### Finding a wanted minimum direct gap among crystals of space group P3m1 that contain selenium

Here we go through 12 crystals of space group P3m1 that contain selenium, calculating the minimum direct gap of one at a time with rev-vdW-DF2 in VASP 6.6.1, until one reaches 0.66 eV within 0.04 eV.

Earlier calculations give the volume per atom for every candidate, as listed here.

```
candidate   volume per atom (Å³)
Zr3Se5S                     24.7
Ge2BiSbSe5                  25.6
WMo3Te3Se5                  22.2
Sn3Se2S4                    24.1
Ga3InSe3S                   25.2
WMoSeS3                     18.5
Ge2SnTeSe2                  26.0
Hf4SeS7                     22.6
W2TeSeS2                    20.2
HgPbSeS                     32.8
Mo2SeS3                     18.2
ZrSn3Se4S4                  24.5
```

In earlier results for crystals of space group P3m1 that contain selenium, a larger volume per atom usually came with a smaller minimum direct gap. The search makes use of this.

We start with Ge2BiSbSe5, which gives 0.19 eV. That falls short. A crystal with a smaller volume per atom is next, namely WMo3Te3Se5 at 22.2 Å³, giving 0.67 eV. With 0.67 eV, WMo3Te3Se5 meets the target of 0.66 eV, after two runs.